### Identifying a crystal with a chosen band gap among crystals that contain aluminium

The band gap is to be calculated, candidate by candidate, for 12 crystals that contain aluminium until one matches 2.73 eV within 0.05 eV. All runs use PBEsol0 in PySCF. Before the calculations, each crystal structure was relaxed with PBE.

Each candidate's mean atomic mass, known in advance, is given in the table.

```
candidate	structure	mean atomic mass (u)
Al3InP4	Amm2	40
Al2GaN3	P3m1	28
Al3BiSbP	P3m1	74
GaAlSb2	P-4m2	85
Al3InAs4	Amm2	62
Al2GaAs3	P3m1	58
Al4SbAs3	Pmm2	57
Al4As3P	Amm2	45
Al3SbAs2	P3m1	59
AlGaCu2S4	P-3m1	44
InAlN2	P-4m2	42
Al3InSb4	Amm2	85
```

Guided by earlier results for crystals that contain aluminium, in which the band gap is mostly smaller where the mean atomic mass is higher, the search proceeds accordingly.

First, Al3SbAs2 is calculated, yielding 1.89 eV.

Since the value lies below the target, we choose AlGaCu2S4, a crystal with a lower mean atomic mass (44 u). It returns 2.34 eV.

Drawing a straight line through the last two results suggests a mean atomic mass near 31 u. The nearest remaining candidate is Al2GaN3 (28 u), giving 4.78 eV.

This is too high, so a crystal with a higher mean atomic mass follows: InAlN2, with 42 u. It gives 2.76 eV.

After four runs, this crystal is identified as the one sought.